Using PET-OMAD-S in UPET 0.3.1, I looked for the share of P replaced by Sb at which the lattice parameter a of InP (zinc blende) equals 6.2025 Å to within 0.0300 Å. The settings available to me were limited to 0, 25, 50, 75 and 100 %.

At 75 %, the result is 6.3533 Å. Since the value is too high and one run cannot show the direction, I added a run at 50 %. It gives 6.1947 Å. That result lies within the tolerance, so two runs were all it took.